Finding the pressure that gives HfTiO4 (Pmmn) a chosen lattice parameter a

Which pressure gives HfTiO4 (Pmmn) a lattice parameter a of 3.4484 Å, within 0.0010 Å? This is found by calculation, with SevenNet-0 in SevenNet. The choice is restricted to 0, 2, 4 and 8 GPa.

A first run is made at 0 GPa. It gives 3.4733 Å.

The value so far is too high. Since pressure usually shortens the lattice parameters, the next setting is 2 GPa, on the side this points to. It gives 3.4680 Å.

Drawing a straight line through the last two results puts the target near 9.4 GPa. At 8 GPa, the nearest available, the value is 3.4482 Å.

The result is within the tolerance. The search is complete after three runs.